Among 10 crystals that contain sulfur, we seek one whose transverse speed of sound is 2.338 km/s, to within 0.040 km/s. Each candidate is calculated in turn with PET-OMat-S, using UPET 0.3.1. The volume per atom of each candidate is known from earlier calculations and is listed in the following table.

\begin{tabular}{lr}
\hline
candidate & volume per atom (Å³) \\
\hline
ZnCd4Te3S2 (R3m) & 30.714 \\
Ge3SeS2 (P-3m1) & 20.969 \\
CdZnS2 (R3m) & 23.096 \\
GaInS3 (R3c) & 20.824 \\
Ga2AgAsSeS (C222\_1) & 23.978 \\
SrSnS2 (P2\_1/c) & 27.460 \\
Ge2SeS (P4/mmm) & 21.516 \\
Mg3ZnBe2Cd2S8 (P2) & 20.936 \\
CdHg5S6 (P31m) & 26.872 \\
Zn2TeS (P-4m2) & 24.683 \\
\hline
\end{tabular}

Earlier results for crystals that contain sulfur show that those with a larger volume per atom mostly have a lower transverse speed of sound. This guides the choice of the next candidate.

1. The first calculation, for Ge2SeS, yields a transverse speed of sound of 2.635 km/s.
2. The value lies above the target, which points to a crystal with a larger volume per atom. For Ga2AgAsSeS, with 23.978 Å³, the result is 2.199 km/s.
3. A straight line through the last two results puts the target at a volume per atom of about 23.193 Å³. Of the remaining candidates, CdZnS2 comes nearest (23.096 Å³), and it gives 2.344 km/s.

The value is within the tolerance of the target, and this crystal is the one sought.